I wanted to find, among 10 single layers, one with an ionisation energy of 9.3 eV give or take 0.1 eV. Each candidate was calculated in turn with PBE0@PBE in GPAW 26.7.0. The structures were relaxed beforehand with PBEsol, not with the method used for these values. From earlier calculations I already had the band gap of each candidate:

| candidate | band gap (eV) |
|---|---|
| InBr3 | 4.967 |
| InCl3 | 6.186 |
| CdI2 | 4.158 |
| WMoO4 | 2.571 |
| BiSbS3 | 2.473 |
| Al4Ga2Se5S | 3.553 |
| InI3 | 3.452 |
| LiClO4 | 8.826 |
| GaS | 4.045 |
| CdCl2 | 6.171 |

Earlier results for single layers suggest that the ionisation energy is mostly higher when the band gap is larger. That guided my choice.

The first run, on GaS, gives 7.2 eV. That is too low. The next candidate has a larger band gap. It is LiClO4, at 8.826 eV, and it gives 9.7 eV. This is too high, so a crystal with a smaller band gap is next: InCl3, with 6.186 eV. It gives 9.6 eV. Since the value is too high, the next choice is CdCl2, whose band gap is smaller at 6.171 eV. The result is 9.3 eV. This is the one, and the search ends here.